Effect of pressure on the density of Ga2InB3N6 (P3m1)

This section determines, by PBE calculations in VASP 6.6.1, the pressure for which the density of Ga2InB3N6 (P3m1) is 5.535 g/cm³, within 0.006 g/cm³. Runs are restricted to the settings 0, 1.5, 3 and 4.5 GPa.

The initial run is made at 0 GPa and gives 5.457 g/cm³. At this stage the result was too low. It is known that pressure raises the density. Accordingly, the search moved to 1.5 GPa, where the calculated value was 5.497 g/cm³. A linear estimate from the last two runs places the target near 2.9 GPa. The closest available setting is 3 GPa, which gives 5.537 g/cm³. As this is within the tolerance of the target value, no further runs were made. The search required three runs.

A complete list of the runs, in the order in which they were made, is given in the table below.

\begin{tabular}{lr}
\hline
pressure (GPa) & density (g/cm³) \\
\hline
0 & 5.457 \\
1.5 & 5.497 \\
3 & 5.537 \\
\hline
\end{tabular}